The search concerns which of 8 crystals that contain scandium has a formation energy of −2.35 eV/atom to within 0.05 eV/atom. Candidates are evaluated one by one using HSE06 in the unnamed plane-wave code.

Values of the volume per atom from earlier calculations are given below for all candidates.

```
candidate  structure  volume per atom (Å³)
ScAgSeS          R3m                 20.81
Sc2Se3          C2/m                 24.30
ScGaO3        Pmn2_1                 11.54
ScNbO4        I4_1/a                 10.87
ScAuO2      P6_3/mmc                 13.82
ScTiN2          R-3m                 10.16
YScCO         P6_3mc                 15.30
LuScTa2O8      I-4m2                 13.61
```

Candidates are selected on the basis that, for crystals that contain scandium, earlier results mostly link a larger volume per atom with a higher formation energy. For YScCO, chosen as the starting candidate, the formation energy is found to be −1.96 eV/atom. Since this result is too high, a crystal with a smaller volume per atom is selected next: ScGaO3, with 11.54 Å³, which gives −2.59 eV/atom. The target is estimated at a volume per atom of about 12.97 Å³ by a straight line through the last two points, and LuScTa2O8, with 13.61 Å³, is the closest remaining choice. It gives −3.16 eV/atom. The result for LuScTa2O8 moves away from the target, contrary to the rule of thumb, indicating that volume per atom alone does not determine the outcome. The search is continued. As the result is too low, ScAuO2 is calculated next, its volume per atom of 13.82 Å³ being larger. It yields −2.33 eV/atom. With this value, the target of −2.35 eV/atom is reached, and this crystal was taken as the answer after four runs.